The task is to find, among 14 crystals of three elements, one whose effective electron mass is 0.328 mₑ to within 0.030 mₑ. Each candidate is calculated in turn with PBE in GPAW 26.7.0. The table below lists the minimum direct gap of each candidate, taken from earlier calculations.

\begin{tabular}{lrr}
\hline
candidate & structure & minimum direct gap (eV) \\
\hline
NaLiS2 & P6\_3/mmc & 0.886 \\
CaCO3 & R-3c & 5.149 \\
AlGa3P4 & Cm & 1.452 \\
LuNbO4 & Cmmm & 2.350 \\
Na4SnS4 & P-42\_1c & 2.073 \\
Al3In2Sb5 & R3m & 0.392 \\
K3SI & R3 & 1.794 \\
K4I3Cl & Pm-3m & 4.063 \\
Mg5Zn2O7 & C2/m & 2.796 \\
Lu2HgS4 & spinel & 0.360 \\
MgCd3F8 & Immm & 3.561 \\
NaCuTe & P4/nmm & 0.616 \\
Al4GaAs5 & Imm2 & 1.382 \\
Hf5GeN8 & R-3m & 0.752 \\
\hline
\end{tabular}

Earlier results for crystals of three elements show that those with a larger minimum direct gap mostly have a larger effective electron mass. We use this to guide the choice.

The search starts at AlGa3P4, and the effective electron mass we obtain is 0.188 mₑ. We fell short, so next comes Na4SnS4, whose minimum direct gap of 2.073 eV is larger. Its result is 0.324 mₑ. This crystal is the one we were looking for, since its result lies within the tolerance of the target.